This search covers 10 crystals of three elements. The target is a minimum direct gap of 2.38 eV, within 0.10 eV. LDA calculations in GPAW are run for one candidate at a time. All calculations start from structures that PBEsol had already relaxed.

Each candidate's mean atomic mass is already known. The table below shows these values.

```
candidate,mean atomic mass (u)
Ga3AlN4 (Pm),36.52
CsKCl2 (Cmcm),60.73
CuAsS2 (R3m),50.65
Sc2Si2O7 (C2/m),23.46
Zn2HgTe3 (P3m1),119.02
YNbO4 (Cmmm),40.97
Zn3CdTe4 (Cm),102.37
NbBiO4 (Cmmm),60.98
GaAgO2 (R-3m),52.40
Bi2SeO2 (I4/mmm),105.79
```

Within crystals of three elements, the mean atomic masses and minimum direct gaps from earlier results mostly move in opposite directions. A higher mean atomic mass thus points to a smaller minimum direct gap. This guides which candidate is tried next.

First, CuAsS2 is calculated. The result is 0.96 eV.

This is too low. A crystal with a lower mean atomic mass is next: Sc2Si2O7, with 23.46 u. It gives 4.48 eV.

The target is estimated at a mean atomic mass of about 39.68 u by a straight line through the last two points, and YNbO4, with 40.97 u, is the closest remaining choice. It gives 2.41 eV.

The tolerance is met by this crystal. The search took three runs in total.